For ZnFeCoSi (F-43m), I look for the pressure that brings the lattice parameter a to 5.71 Å, with a tolerance of 0.01 Å. Each run is a PBE calculation in GPAW 26.7.0. For this question, I am limited to 0, 3, 6 and 9 GPa.

At 0 GPa the calculation gives 5.79 Å. My result is too high at this point. Since pressure usually shortens the lattice parameters, the next setting should be 3 GPa. It gives 5.75 Å. Fitting a straight line through the two latest runs, I estimate 6.0 GPa. At 6 GPa, the closest setting available, the value is 5.71 Å. That is close enough to the target of 5.71 Å, and I stop after three runs.